Calculations with PET-OMAD-S in UPET determine the biaxial strain in its plane at which the mean nearest-neighbour distance of GeSb2Te4 (single layer) comes to 2.961 Å, within 0.001 Å. Settings other than 0, +0.75, +1.5 and +3 % are not available.

A first run at 0 % yields 2.950 Å.
So far the value is too low, and stretching a crystal usually moves its atoms apart. This points to +1.5 %, which gives 2.962 Å.
This meets the target within the tolerance, and no further runs are needed.
Interpolated between runs, 2.961 Å corresponds to about +1.375 %.